The strain along [0001] under uniaxial stress is sought at which GaInAsN (P3m1) has a density of 5.93 g/cm³ within 0.01 g/cm³. Each run is a PET-OMAD-S calculation in UPET. Runs can be performed at -1.2, 0, +1.2 and +2.4 % and at no other setting.

The search begins at 0 %, giving 6.02 g/cm³.

So far the value is too high, and stretching a crystal usually lowers its density. This points to +2.4 %, which gives 5.93 g/cm³. The result is within the tolerance, so the search stops here, after two runs.